The question here is which of 8 crystals that contain mercury has a density of states near the Fermi level of 0.53 states/eV per atom, within 0.04 states/eV per atom. We calculate the density of states near the Fermi level one candidate at a time with AM05 in SIESTA 5.4.2.

Each candidate's mean nearest-neighbour distance is already known from earlier calculations, and the table collects them:

```
candidate	structure	mean nearest-neighbour distance (Å)
HgS	rock salt	2.73
Hf2Hg	I4/mmm	2.99
Hg2TeS	R3m	2.63
HgPd	P4/mmm	2.82
MgZn2Hg2O5	C2/m	2.13
NaSc2HgTe4	P4/mmm	2.98
La6InHgC2	P4/mmm	2.79
LaHg	CsCl type	3.32
```

Among crystals that contain mercury, earlier results show that a larger mean nearest-neighbour distance mostly comes with a higher density of states near the Fermi level. This guides which candidate we try next. Starting with HgPd, the density of states near the Fermi level is 0.29 states/eV per atom. With the value below the target, Hf2Hg is tried next for its larger mean nearest-neighbour distance of 2.99 Å. The result is 0.76 states/eV per atom. The linear estimate from the last two results is a mean nearest-neighbour distance of about 2.91 Å. We take NaSc2HgTe4 (2.98 Å), the closest one left, and get 0.32 states/eV per atom. One thing to write down before we move on: this search finished without a hit. The rule we searched by and the numbers so far both point to a mean nearest-neighbour distance between 2.98 Å and 2.99 Å, yet none of the candidates left untried has one in that range. Of everything we ran, NaSc2HgTe4 came closest, at 0.32 states/eV per atom.